# Pressure as a means of setting the minimum direct gap of TaCuAg2Te4 (P-42m)

The aim is to find the pressure that brings the minimum direct gap of TaCuAg2Te4 (P-42m) to 1.59 eV with a tolerance of 0.02 eV. Calculations are carried out at the rev-vdW-DF2 level in CP2K 2026.2. The search is restricted to the discrete settings 0, 1.5, 3 and 6 GPa.

An initial run at 0 GPa yields 1.65 eV. The starting setting lay at the end of the available range and produced a value that was too high. Only settings on one side are thus admissible, and 3 GPa, tested next, gives 1.51 eV. The last two runs, joined by a straight line, indicate a setting of about 1.3 GPa. The nearest available choice is 1.5 GPa, returning 1.59 eV. The result agrees with 1.59 eV to within the tolerance, so the search ends here, after three runs in total.